**The volume per atom of BaTaO3 (cubic perovskite) and the share of Ba replaced by Ca needed to reach a given value**

The question for BaTaO3 (cubic perovskite) is this: at which share of Ba replaced by Ca does its volume per atom come to 13.4 Å³, within 0.1 Å³? Calculations with SevenNet-l3i5 in SevenNet will tell us. We should keep in mind that runs are possible only at 0, 33.3, 66.7 and 100 %.

The first run, at 33.3 %, gives 13.8 Å³. We are above the target and need a second point to see which way to go. At 100 % the calculation gives 13.0 Å³. If we draw a straight line through the last two results, it meets the target at roughly 67 %. We therefore run at 66.7 %, the closest setting available, and obtain 13.4 Å³. Since this is within the tolerance of the target, the search ends at this point.